To find a crystal with a minimum direct gap of 1.877 eV (within 0.040 eV) among 11 crystals that contain molybdenum, I ran HSE06 calculations in VASP 6.6.1, one candidate after another. I should mention that the crystal structures were relaxed beforehand with r2SCAN+rVV10, not with the method used here. We already have the mean atomic mass for all of them, as listed here.

\begin{tabular}{lrr}
\hline
candidate & structure & mean atomic mass (u) \\
\hline
Mo4Te7Se & P3m1 & 113.0 \\
WMo3O12 & Amm2 & 41.5 \\
WMoTeSe3 & P-3m1 & 107.4 \\
MoS3 & Pnma & 48.0 \\
MoSn2Se3S3 & Cm & 74.1 \\
MoTe2 & P-6m2 & 117.0 \\
Mo2Te3S & Imm2 & 101.1 \\
WMo3Se8 & Imm2 & 92.0 \\
MoBr6 & Im-3m & 82.2 \\
WMoO6 & Pm & 47.0 \\
MoTe2 & P6\_3mc & 117.0 \\
\hline
\end{tabular}

Among crystals that contain molybdenum, a higher mean atomic mass usually goes with a smaller minimum direct gap, at least in earlier results. That steered which candidates I picked.

The search began with MoSn2Se3S3, giving 0.400 eV. That is too low, so the next candidate had a lower mean atomic mass: WMo3O12, at 41.5 u. It gave 1.932 eV. A linear estimate based on the last two runs points to a mean atomic mass of about 42.7 u, so I took WMoO6, whose mean atomic mass of 47.0 u is the nearest remaining. It gave 3.751 eV. The value for WMoO6 moved away from the target rather than towards it, a sign that the mean atomic mass alone doesn't decide things. With the result too high, I turned to MoS3, which has a higher mean atomic mass (48.0 u), and obtained 1.905 eV. This crystal fits the target, so no further candidates needed checking.